This section follows a search for the pressure that brings the density of CoRuSi4 (R-3m) to 5.62 g/cm³, with a tolerance of 0.01 g/cm³, based on PBEsol runs in VASP. Runs are available at 0, 1.5, 3, 4.5 and 6 GPa and at no other settings, which means the setting in question can only be one of these.

Starting at 0 GPa, the calculation gives 5.54 g/cm³. It is known that pressure raises the density. With the current value too low, this pointed the search toward 1.5 GPa, and the run there gave 5.58 g/cm³. From a straight line through the last two runs, the target should be reached at about 3.0 GPa. The next run is therefore made at 3 GPa, the nearest setting available, and gives 5.62 g/cm³. The result is within the tolerance of the target, which concludes the search.

The following table gathers these runs, ordered as they were performed.

| pressure (GPa) | density (g/cm³) |
|---|---|
| 0 | 5.54 |
| 1.5 | 5.58 |
| 3 | 5.62 |